The following question is considered: which of 10 crystals that contain manganese has a band gap of 1.461 eV, within 0.100 eV? The band gap is obtained with MS2 in GPAW 26.7.0, one candidate after another. The crystal structures had been relaxed beforehand with r2SCAN.

For all candidates the mean atomic mass is known in advance. The values are given in the following table.

| candidate | structure | mean atomic mass (u) |
|---|---|---|
| MnAu2Sn | Heusler | 141.90 |
| MnPt2Sn | Heusler | 140.95 |
| MnZnC2O6 | R-3 | 24.03 |
| Mn2SeSO8 | Amm2 | 29.07 |
| MnPd2Sn | Heusler | 96.62 |
| MnFe | CsCl type | 55.39 |
| MnHO2 | P2_1/c | 21.99 |
| RbMnF3 | cubic perovskite | 39.48 |
| MnAg2Sn | Heusler | 97.35 |
| MnSO4 | Cmcm | 25.17 |

Among crystals that contain manganese, earlier results indicate that the band gap is mostly smaller where the mean atomic mass is higher. The candidates are selected with this in mind. For the first candidate, MnFe, the calculation gives 0.000 eV. The value is too low. The next candidate is therefore MnHO2, whose mean atomic mass is lower, at 21.99 u, and for which 1.475 eV is obtained. This crystal is therefore the one that was sought, and the search ends.